The search covers 10 crystals that contain aluminium and looks for an effective hole mass of 0.210 mₑ ± 0.030 mₑ. Each candidate gets its own r2SCAN calculation in VASP. Each candidate already has a calculated minimum direct gap. The values are these:

```
candidate	structure	minimum direct gap (eV)
Sc3AlIn3N7	Cm	1.8
AlIn2P3	Imm2	1.8
Al2GaSb2P	Imm2	0.9
AlIn7N8	Pm	0.4
AlIn4Sb5	R3m	0.3
Al4AsP3	I-42m	1.9
AlIn2As3	Imm2	0.8
YScAl2N4	Cm	2.2
Y2Al3B3N8	Pm	1.8
AlIn2Sb3	Imm2	0.6
```

Earlier results for crystals that contain aluminium show a trend: the minimum direct gaps and effective hole masses mostly rise together. This trend steers the choice of the next candidate.

The candidate Y2Al3B3N8 goes first and gives 1.525 mₑ. The result exceeds the target. We move to a smaller minimum direct gap and pick AlIn4Sb5 (0.3 eV), which gives 0.057 mₑ. That is too low, so the next candidate has a larger minimum direct gap: AlIn2Sb3, at 0.6 eV. It gives 0.098 mₑ. The result stays under the target. The next candidate, AlIn2As3, has a larger minimum direct gap (0.8 eV) and gives 0.135 mₑ. The result falls short of the target. We move to a larger minimum direct gap and pick Al2GaSb2P (0.9 eV), which gives 0.193 mₑ. That is within the tolerance, so this crystal is the one sought. The search stops here.